Selection by minimum direct gap from crystals that contain indium

Which of 13 crystals that contain indium has a minimum direct gap of 0.858 eV, within 0.060 eV? Minimum direct gap is calculated for one candidate at a time with AM05 in VASP.

For each candidate, the mean nearest-neighbour distance from earlier calculations is listed below.

| candidate | mean nearest-neighbour distance (Å) |
|---|---|
| YAlIn2O6 (R3) | 2.01 |
| InPS4 (I-4) | 2.12 |
| YAlInN3 (P3m1) | 2.23 |
| ScAlInN3 (P3m1) | 2.17 |
| AlInCu2O4 (P-3m1) | 1.89 |
| InAgGeSe4 (I-4) | 2.46 |
| AlInAsP (P3m1) | 2.44 |
| Sc3InN4 (R-3m) | 2.25 |
| ScAl2InN4 (P2/m) | 2.11 |
| NbInPb2O6 (P4/mmm) | 2.15 |
| InTlSeS (R3m) | 2.82 |
| GaInP2 (P-4m2) | 2.42 |
| YAl2InN4 (Cm) | 1.96 |

For crystals that contain indium, earlier results indicate that the minimum direct gap is mostly smaller where the mean nearest-neighbour distance is larger. Candidates are selected accordingly.

1. The search starts with InTlSeS, which gives 0.719 eV.
2. The result falls short of the target. The next choice, InAgGeSe4, has a smaller mean nearest-neighbour distance of 2.46 Å and gives 0.857 eV.

Search complete: this crystal meets 0.858 eV.